## In search of the right pressure: the lattice parameter a of CaTe (rock salt)

Using r2SCAN in GPAW 26.7.0, I looked for the pressure at which the lattice parameter a of CaTe (rock salt) equals 6.3117 Å to within 0.0040 Å. The settings available to me were limited to 0, 0.5, 1 and 1.5 GPa.

I began with 0 GPa, which gives 6.3843 Å.

So far the value was too high. It is well established that pressure usually shortens the lattice parameters, so the next setting to try was 1 GPa, and it gave 6.3338 Å.

The linear estimate from the last two runs is about 1.44 GPa. The nearest setting I can use is 1.5 GPa, which gives 6.3106 Å.

This falls within the tolerance, and I stopped there.